Objective: one of 9 crystals of two elements with a basal-plane phonon-limited resistivity at 300 K of 54 μΩ cm, to within 1 μΩ cm. Method: PBEsol in the unnamed code, one candidate per run.

Earlier calculations give the Drude plasma energy of each candidate:

| candidate | structure | Drude plasma energy (eV) |
|---|---|---|
| In3Ni2 | P-3m1 | 5.2 |
| Ag2Sn | R-3m | 8.0 |
| TaW2 | I4/mmm | 6.9 |
| CuRh | P-3m1 | 6.2 |
| NbP | WC type | 2.3 |
| NiRu5 | P-6m2 | 7.1 |
| Nb2Pd | P4/nmm | 4.9 |
| AlRu5 | P-62m | 4.3 |
| Al3Ag | P4/mmm | 9.4 |

Earlier results for crystals of two elements show that a higher Drude plasma energy mostly accompanies a lower basal-plane phonon-limited resistivity at 300 K. This trend guides the choice of candidates.

The search starts with Ag2Sn: 8 μΩ cm. The result is too low. Next is a crystal with a lower Drude plasma energy: AlRu5, with 4.3 eV. It gives 54 μΩ cm. This is the crystal that was sought, and the search ends.